# Finding the biaxial strain in the (001) plane that gives TiSi (Pnma) a chosen volume per atom

For TiSi (Pnma), we want to find the biaxial strain in the (001) plane at which the volume per atom comes to 14.391 Å³, within 0.020 Å³. We answer this with calculations using PBEsol in the unnamed code. Only the following settings are open to us for calculations: -0.5, 0, +0.5 and +1 %. Any answer must come from one of these.

As a starting point we choose 0 %, and the calculation gives 14.501 Å³.

At this point the result is too high. Here a basic fact helps us: stretching a crystal usually gives it more volume. Following it, we choose -0.5 % for the next run and obtain 14.392 Å³. Because this is within the tolerance, the search is finished after two runs.